The aim is to identify, among 9 crystals of space group P4/mmm, one with a Debye temperature of 259.07 K within 7.00 K, and to this end the candidates are calculated one at a time with PET-OMat-S in UPET.

The table below gives the mean nearest-neighbour distance of the candidates, taken from earlier calculations.

```
candidate   mean nearest-neighbour distance (Å)
TaCu2Ru                                    2.59
WMoO6                                      1.91
Zn2TeSe                                    2.78
Al2PtIr                                    2.64
ZnNi                                       2.52
FeRu6Sb                                    2.64
SrLaPd4Ge4                                 2.72
Mn5Co4Pd                                   2.50
CoRuSi4                                    2.35
```

Among crystals of space group P4/mmm, a larger mean nearest-neighbour distance has mostly gone together with a lower Debye temperature in earlier results, which provides a guide for the search.

Starting with FeRu6Sb, the calculation gives a Debye temperature of 403.82 K. Since this is too high, a crystal with a larger mean nearest-neighbour distance is taken next: Zn2TeSe, with a mean nearest-neighbour distance of 2.78 Å, which gives 257.33 K. With this result, the crystal in question is identified as the one that was sought, after two runs in total.